Using VASP 6.6.1 with PBEsol, I searched for the pressure at which the mean nearest-neighbour distance of LiLaMo2O8 (I-4) comes to 1.8872 Å, within 0.0010 Å. Calculations were possible at 0, 2, 4 and 8 GPa, and at no other settings.

Starting point 0 GPa, result 1.8892 Å. Pressure usually brings the atoms closer together. Given that the value is too high, 2 GPa is the sensible next setting, and it gives 1.8838 Å. Between 0 GPa and 2 GPa there is no other setting, and the target of 1.8872 Å sits between their results. Neither is within the tolerance. The nearer one is 0 GPa, giving 1.8892 Å. Drawing a straight line between the two gives about 0.7 GPa for the target.